## Determination of the biaxial strain in the (0001) plane that yields a target density in AlGaIn2O6 (R3)

We determine the biaxial strain in the (0001) plane at which the density of AlGaIn2O6 (R3) reaches 6.56 g/cm³ to within 0.02 g/cm³, using SevenNet-0 calculations performed with SevenNet 0.13.0. The available runs are restricted to settings of -4.5, -3, -1.5 and 0 %.

The search starts at 0 % and returns 6.34 g/cm³. The value obtained so far is too low. Since stretching a crystal usually lowers its density, the next run used -3 %, which gave 6.56 g/cm³. The value thus meets the target of 6.56 g/cm³ within the stated tolerance, and the search ends here after two runs.